Aim: to find the share of Ti replaced by Sn at which the volume per atom of TiO2 (I4_1/amd) reaches 11.950 Å³, within 0.100 Å³. Method: HSE06 calculations in the unnamed plane-wave code. The protocol allows calculations at 0, 25, 50, 75 and 100 % and at no intermediate or further settings.

First setting: 75 %. Result: 13.020 Å³. Too high. To learn which direction lowers it, the next run is at 50 %, which gives 12.510 Å³. Estimate (straight line through the last two runs): about 23 %. Next run at 25 %, nearest available. Result: 11.917 Å³. With this result inside the tolerance, the search is concluded.